We want to find the pressure that brings the density of Ti5Se4 (I4/m) to 6.119 g/cm³, within 0.020 g/cm³. The density is calculated with PBEsol, using VASP. The available settings are limited to 0, 2.5, 5 and 7.5 GPa, and no runs are possible between or beyond them.

The first run, at 2.5 GPa, gives 5.996 g/cm³. So far the result is too low. It is known that pressure raises the density, and this points to 7.5 GPa as the next setting. That run gives 6.262 g/cm³.

A linear estimate from the last two runs puts the target at about 4.8 GPa. We run the nearest available setting, 5 GPa, and get 6.133 g/cm³. With this result inside the tolerance, the search for 6.119 g/cm³ is complete after three runs.